The aim is a crystal with a band gap of 3.111 eV, within 0.100 eV, chosen from 10 crystals that contain tin. Candidates are calculated one by one with HSE06 in VASP. For the structures I relied on a prior relaxation with r2SCAN+rVV10, a separate method from the one behind these numbers. For every candidate the mean atomic mass is known in advance, as the following table shows.

```
candidate   structure  mean atomic mass (u)
MoSn2Se3S3         Cm                 74.05
SnS            Cmc2_1                 75.38
GeSnO3            R-3                 47.87
Sn3Te2Se        P-3m1                115.05
Ge3SnO6            R3                 43.26
GeSn2Se3S3         Cm                 71.46
TaSn2BiO6        Pmm2                 72.33
SnS2        CdI2 type                 60.94
Sn2O3             R-3                 57.08
ZrSn2Se3S3         Cm                 73.53
```

I rely on a pattern seen earlier for crystals that contain tin: those with a higher mean atomic mass mostly show a smaller band gap.

1. Starting with SnS2, I get 2.333 eV.
2. The result is too low. The next candidate should have a lower mean atomic mass, so I take GeSnO3, with 47.87 u, and obtain 3.569 eV.
3. From a linear estimate based on the last two results, the target should lie near a mean atomic mass of 52.71 u. The closest remaining candidate is Sn2O3 (57.08 u). It gives 3.169 eV.

This is near enough to 3.111 eV, and I take this crystal as the one sought.